This search asks which of 15 crystals of four elements has a band gap of 0.480 eV to within 0.100 eV. Candidates are calculated one by one with PBE, using CP2K. All calculations start from structures relaxed with r2SCAN.

For guidance, the table below gives the known mean atomic mass of each candidate.

| candidate | mean atomic mass (u) |
|---|---|
| AlGaIn6P8 (Amm2) | 64.59 |
| SrTl2PbI6 (C2/m) | 146.50 |
| Sr3HfSn2S9 (Cmmm) | 64.49 |
| KLaZr2O6 (P4/mmm) | 45.64 |
| Sr2NbBiO6 (Amm2) | 57.31 |
| KSi2BO6 (P2_12_12_1) | 20.21 |
| Al5In2As6P (Cm) | 60.36 |
| La2ScAlO6 (P4/mmm) | 44.58 |
| Ru2Mo2As3C (P3m1) | 78.85 |
| Zr3HfGe2C2 (Cmm2) | 77.68 |
| ZrHfTiO6 (P3m1) | 45.95 |
| HfNbVN3 (I4mm) | 60.73 |
| Al3Ga3Sb4As2 (Cm) | 77.25 |
| Mg2HfGeO6 (Cc) | 39.57 |
| Hf2TiNbN4 (Imma) | 69.22 |

Earlier work on crystals of four elements shows that their band gaps mostly fall as their mean atomic masses grow, so the mean atomic mass of a candidate is a fair guide to its band gap. For KLaZr2O6, the first candidate, the band gap is 2.960 eV. Since the value is too high, we move to Ru2Mo2As3C, which has a higher mean atomic mass (78.85 u). The result is 0.000 eV. Linear estimation from the last two results points to a mean atomic mass of about 73.46 u. Next is Al3Ga3Sb4As2, closest at 77.25 u, giving 0.427 eV. The search ends here, since this crystal is the one sought.